Target for TiWSeS3 (P3m1): volume per atom of 18.600 Å³, tolerance 0.030 Å³. The setting varied is biaxial strain in the (0001) plane. Calculations use PBE+D3(BJ) in VASP. Runs are possible only at -0.75, 0, +0.75 and +1.5 %.

The starting run, at 0 %, yields 18.378 Å³.

As stretching a crystal usually gives it more volume, a value that is too low calls for a step toward +1.5 %. That run gives 18.828 Å³.

The last two runs put the target at about +0.74 % on a straight line. The closest setting, +0.75 %, gives 18.599 Å³.

This result is close enough to 18.600 Å³, and the search ends.

Below is each run from this entry, listed in the order it was made.

```
strain (%),volume per atom (Å³)
0,18.378
1.5,18.828
0.75,18.599
```